Worked exercise: using HSE06 in VASP, determine the biaxial strain in the (001) plane for which the minimum direct gap of CsCdF3 (cubic perovskite) equals 6.87 eV to within 0.01 eV. All geometries were taken from earlier relaxations with PBEsol. Runs are available at -2.4, -1.6, -0.8 and 0 % only, so the answer must be sought among these settings.

At 0 % the calculation gives 6.77 eV. With the first run made at a limit of the range and its value too low, settings on only one side are left for consideration. -0.8 % is selected next. The result is 6.83 eV. From a linear estimate, about -1.33 % should hit the target. The closest available setting is -1.6 %, and its result is 6.87 eV. That result is close enough to the target of 6.87 eV, and the search ends after three runs.